For ZnGeO2 (Cmc2_1), which pressure brings the lattice parameter b to 4.648 Å, within 0.005 Å? We calculate it with rev-vdW-DF2, using VASP. Any run has to use one of 0, 1.5, 3 and 4.5 GPa. Settings in between are not available.

Run one, at 0 GPa: 4.757 Å.

The value so far is too high. Since pressure usually shortens the lattice parameters, the next setting to try is 3 GPa, and it gives 4.683 Å.

Fit a straight line to the last two results and the target lands at roughly 4.4 GPa. At 4.5 GPa, the nearest setting, we get 4.651 Å.

The result matches 4.648 Å within the tolerance, which ends the search after three runs.